For Cs2SrV4O12 (P4/mmm), we seek the strain along [001] under uniaxial stress at which the volume per atom equals 18.706 Å³ within 0.030 Å³, using r2SCAN calculations in VASP 6.6.1. For reference, the available settings are -3, -1.5, 0, +1.5 and +3 %, and no others.

A first run is made at 0 %. The result is 18.621 Å³. The current value is too low. From physics, stretching a crystal usually gives it more volume, so the search steps to +1.5 %. This gives 18.762 Å³. Neither 0 % nor +1.5 % gives a result within the tolerance, although the target of 18.706 Å³ lies between them and they are neighbours. The closer of the two is +1.5 %, at 18.762 Å³. Linear interpolation puts the target at about +0.9 %.